Calculations with PBEsol, run in the unnamed plane-wave code, were used to find the biaxial strain in the (001) plane that brings the density of Ti2Pt2SiGe (P-4m2) to 9.470 g/cm³, allowing a deviation of 0.008 g/cm³. Calculations for this entry are available only at -0.75, 0, +0.75 and +1.5 %.

The search begins at 0 %, where the result is 9.584 g/cm³. Given that stretching a crystal usually lowers its density, a result that is too high calls for a move toward +1.5 %. The run there gives 9.468 g/cm³. The result lies within the allowed deviation from the target, so the search ends after two runs. If one interpolates between the runs, the point where the value is exactly 9.470 g/cm³ lies near +1.474 %.